# Which of the crystals of space group R3m has the effective hole mass I want?

Using r2SCAN in VASP, I searched 10 crystals of space group R3m for an effective hole mass of 1.205 mₑ, within 0.040 mₑ, one calculation at a time. The geometries were relaxed beforehand, using rev-vdW-DF2. Here is the band gap of each candidate, as found in earlier calculations.

| candidate | band gap (eV) |
|---|---|
| GeSnBi2Te5 | 0.348 |
| AlInAsCl | 1.390 |
| InPO3 | 1.368 |
| ScInAsCl | 1.520 |
| GaInAsCl | 1.139 |
| GeSb2Te3S | 0.398 |
| NaPO3 | 3.362 |
| CdSnS2 | 0.943 |
| ScGeBiTe4 | 0.838 |
| ZnSnS2 | 1.140 |

In earlier results for crystals of space group R3m, a larger band gap is mostly paired with a larger effective hole mass. I used that pattern to decide which candidate to try. I started with CdSnS2, which gives 0.814 mₑ. Since the value is too low, I chose AlInAsCl, with a band gap of 1.390 eV, which is larger. The result is 0.775 mₑ. The rule of thumb failed for AlInAsCl, whose result moved away from the target. So the band gap is only part of the picture, and I continued. Since the value is too low, I chose ScInAsCl, with a band gap of 1.520 eV, which is larger. The result is 1.219 mₑ. So this is the crystal the search was meant to find.